The task is to find, among 11 crystals that contain oxygen, a crystal whose band gap lies within 0.1 eV of 3.6 eV. Candidates are calculated one after the other with PBEsol in the unnamed plane-wave code. The following table lists the formation energy of each candidate, taken from earlier calculations.

| candidate | formation energy (eV/atom) |
|---|---|
| KNa2AsO4 (I-42m) | −1.7535 |
| TiSi3O8 (P-4m2) | −2.8735 |
| BaZnSO (Cmcm) | −1.8697 |
| Y3InO6 (R3) | −3.0936 |
| LuCrO3 (Pnma) | −2.8230 |
| Cs2O (Pnnm) | −1.0094 |
| VNiSbO6 (Cc) | −1.4821 |
| LiEuHfWO6 (F-43m) | −2.6973 |
| SiSnPb2O8 (Cmm2) | −1.4762 |
| La2LuScO6 (Pm) | −3.4799 |
| ZnIn2SnO6 (R3) | −1.6015 |

Since earlier results for crystals that contain oxygen show that those with a higher formation energy mostly have a smaller band gap, the formation energy of each candidate offered a guide to where its band gap would lie.

1. The first result is that of BaZnSO: 2.1 eV.
2. With the value too low, a candidate with a lower formation energy follows. LiEuHfWO6, whose formation energy is −2.6973 eV/atom, gives 0.0 eV.
3. The result for LiEuHfWO6 moved away from the target, against the rule of thumb, so the formation energy is not all that counts. The search continues. With the value too low, a candidate with a lower formation energy follows. Y3InO6, whose formation energy is −3.0936 eV/atom, gives 3.6 eV.

This is the crystal sought, since its result meets the target of 3.6 eV.